**Finding the pressure that gives Fe2Co2N (P4/mmm) the wanted change in volume per atom**

At which pressure does the change in volume per atom of Fe2Co2N (P4/mmm) reach -1.17 %, within 0.20 %? I answer this question with PBE calculations in VASP 6.6.1. For this question, I am limited to 2.5, 5, 7.5 and 10 GPa.

A run at 10 GPa comes first, and it yields -4.35 %.

At the extreme setting I started from, the result was too low. With just one direction left open, 7.5 GPa is next, and it gives -3.34 %.

A linear estimate based on the last two runs gives about 2.1 GPa. Since 2.5 GPa is the nearest setting available, I run it and find -1.18 %.

With this I have reached -1.17 % within the tolerance, after three runs in all.